Problem: which of 13 crystals of three elements has a maximum zone-centre phonon frequency without LO shift of 570 cm⁻¹, within 10 cm⁻¹? The maximum zone-centre phonon frequency without LO shift is calculated with MACE-MPA-0 in MACE, one candidate at a time. For each candidate, the mean nearest-neighbour distance is already available from previous calculations:

<table>
<tr><th>candidate</th><th>mean nearest-neighbour distance (Å)</th></tr>
<tr><td>Ni3RuSi8 (R-3m)</td><td>2.36</td></tr>
<tr><td>ScInO3 (R3)</td><td>2.11</td></tr>
<tr><td>Al6Sb5As (Cm)</td><td>2.62</td></tr>
<tr><td>MgCdSe2 (R3m)</td><td>2.62</td></tr>
<tr><td>SrTaO3 (cubic perovskite)</td><td>2.20</td></tr>
<tr><td>Y2Sc2O (P4/mmm)</td><td>2.55</td></tr>
<tr><td>NiCu2Ag (R3m)</td><td>2.56</td></tr>
<tr><td>VGe2Sn (Pmm2)</td><td>2.59</td></tr>
<tr><td>MnSnSe3 (R3)</td><td>2.67</td></tr>
<tr><td>Co21Ni2B6 (Fm-3m)</td><td>2.11</td></tr>
<tr><td>LiGa2Pd (Heusler)</td><td>2.68</td></tr>
<tr><td>TaNbAl4 (Imma)</td><td>2.73</td></tr>
<tr><td>Fe9AuSn2 (Cmmm)</td><td>2.67</td></tr>
</table>

Among crystals of three elements, a larger mean nearest-neighbour distance has mostly gone with a lower maximum zone-centre phonon frequency without LO shift in earlier results. The search uses this as a guide. The first candidate is Ni3RuSi8. Its maximum zone-centre phonon frequency without LO shift comes out at 338 cm⁻¹. Too low, so a smaller mean nearest-neighbour distance is chosen: Co21Ni2B6, at 2.11 Å. Result: 571 cm⁻¹. The result is within the tolerance, so this is the crystal that was looked for.